Band gap of GeO2 (rutile) as a function of biaxial strain in the (100) plane

The question addressed is at which biaxial strain in the (100) plane the band gap of GeO2 (rutile) comes to 1.37 eV, within 0.02 eV. It is answered with PBE calculations in CP2K 2026.2. Structural relaxation had been carried out separately, with PBEsol, prior to these calculations. Runs are possible only at the following settings: -0.75, 0, +0.75 and +1.5 %.

The initial calculation is performed at 0 % and yields 1.46 eV. This is too high, and one run does not show which way to go, so a second run is made at +0.75 %. It gives 1.36 eV.

With this, 1.37 eV is reached within the tolerance, and no further setting is tried. Interpolation between the runs places exactly 1.37 eV at about +0.675 %.